## Finding a crystal with a given band gap among crystals that contain indium

The search covers 10 crystals that contain indium. The goal is a band gap within 0.080 eV of 1.471 eV, computed with PBE+D3(BJ) in SIESTA 5.4.2 for one candidate after another. Before these calculations, the structures were relaxed with PBEsol.

The mean atomic mass of each candidate is already known:

```
candidate           mean atomic mass (u)
Ga3InP4 (P-4m2)                     56.0
In4Sb3P (Cm)                       106.9
Al4GaInN6 (Cm)                      31.4
AlGaInAs3 (Fdd2)                    72.7
Al4GaIn5P10 (Pm)                    53.1
Al2GaInS6 (Pm)                      43.1
AlGaInAs3 (Pmn2_1)                  72.7
GaInAs2 (Cm)                        83.6
Al2In3P5 (Cm)                       55.3
Ga3InO6 (R3)                        42.0
```

In earlier results on crystals that contain indium, the band gap was mostly smaller for those with a higher mean atomic mass. This trend guides the choice.

The first calculation, for AlGaInAs3 (Pmn2_1), gives a band gap of 0.504 eV.

To raise the value, the next choice has a lower mean atomic mass: Al2GaInS6, with 43.1 u, giving 1.483 eV.

This crystal is the match, and the search concludes.